The task is to find which of 12 crystals of space group R3m that contain arsenic has a band gap of 0.88 eV, within 0.08 eV. For this, the band gap of one candidate after another is calculated with HSE06, using VASP. The crystal structures used here had been relaxed beforehand with a different method, PBEsol.

The mean atomic mass of each candidate is already known and is listed in the following table.

| candidate | mean atomic mass (u) |
|---|---|
| Ga3In2As4P | 77 |
| In4AsP3 | 78 |
| Ge6BiAs | 90 |
| InCuAsCl | 72 |
| CaInAs | 77 |
| Ga2AsP | 61 |
| In2SbAs | 107 |
| Al3In2As3P2 | 60 |
| Ga4AsP3 | 56 |
| Al4AsP3 | 34 |
| GaBAs2 | 58 |
| Mg2AsCl | 40 |

Among crystals of space group R3m that contain arsenic, a higher mean atomic mass has mostly been found together with a smaller band gap in earlier results. The search is guided by this rule.

The search is started with CaInAs. Its band gap comes out as 0.00 eV.

The result lies below the target. For this reason GaBAs2 is taken next, as its mean atomic mass is lower (58 u). A value of 0.94 eV is obtained.

Since the result is close enough to the target, 0.88 eV, this crystal is taken as the answer.